Target: formation energy equal to −3.28 eV/atom within 0.10 eV/atom, among 9 crystals that contain barium. Method r2SCAN, code GPAW 26.7.0, one candidate per run.

Known volumes per atom from earlier calculations, per candidate:

```
candidate           volume per atom (Å³)
BaWO4 (I4_1/a)                     16.92
Ba2TiTaO6 (P4/mmm)                 13.39
BaCd2AsP (P4mm)                    30.14
BaGaGeH (P3m1)                     21.46
BaCdAsF (P4/nmm)                   23.64
KBaI3 (P4/mbm)                     55.35
BaSrTi2O6 (P4/mmm)                 12.42
Ba3BPO7 (P6_3mc)                   16.37
BaCuSb (P6_3/mmc)                  29.36
```

In crystals that contain barium, the volume per atom and formation energy have mostly moved together in earlier results: a larger volume per atom, a higher formation energy. That is used to pick the next candidate. Starting with BaCd2AsP, the formation energy comes out as −0.64 eV/atom. Since the value is too high, a smaller volume per atom is needed. BaSrTi2O6, with 12.42 Å³, gives −3.40 eV/atom. A linear estimate through the last two runs gives about 13.19 Å³ in volume per atom. The closest candidate not yet run is Ba2TiTaO6, at 13.39 Å³. It gives −3.29 eV/atom. That is close enough to −3.28 eV/atom to be within the tolerance, so this crystal is the one sought.